Which of the crystals of space group Immm has the wanted density of states near the Fermi level

The aim is to find, among 8 crystals of space group Immm, one whose density of states near the Fermi level comes to 0.917 states/eV per atom, within 0.030 states/eV per atom. I ran HSE12s in the unnamed code for one candidate at a time. The geometries were relaxed with r2SCAN in a separate step before I ran these calculations.

The table below gives the known mean atomic mass of every candidate.

```
candidate  mean atomic mass (u)
NiRh2                        88
Rh2Ir                       133
Zr3CN2                       52
V3CN2                        32
PdRh2                       104
Hf3CN2                       96
Ti3CN2                       31
Rh2Ru                       102
```

The choice of candidates follows earlier results for crystals of space group Immm: there, those whose mean atomic mass is higher mostly have a density of states near the Fermi level that is higher as well.

1. For the first candidate, PdRh2, I obtained 1.172 states/eV per atom.
2. The value lies above the target, so I went on to NiRh2, whose mean atomic mass is lower (88 u). It gave 0.934 states/eV per atom.

That matches the target of 0.917 states/eV per atom within the tolerance, which makes this crystal the one sought. The search took two runs.